At what share of Zr replaced by Sn does Zr2Si2SO7 (Cm) have a density of 4.60 g/cm³, to within 0.02 g/cm³? I find out with calculations in SIESTA 5.4.2, using LDA. I can only run calculations at the following settings: 0, 25, 50, 75 and 100 %.

I start at 75 % and obtain 4.75 g/cm³. The value is above the target. A single run does not tell me the direction, so I try 25 % next and get 4.53 g/cm³. From the last two runs, a straight line points to about 41 %. At 50 %, the nearest available setting, the result is 4.61 g/cm³. With this value inside the tolerance, the search is complete after three runs.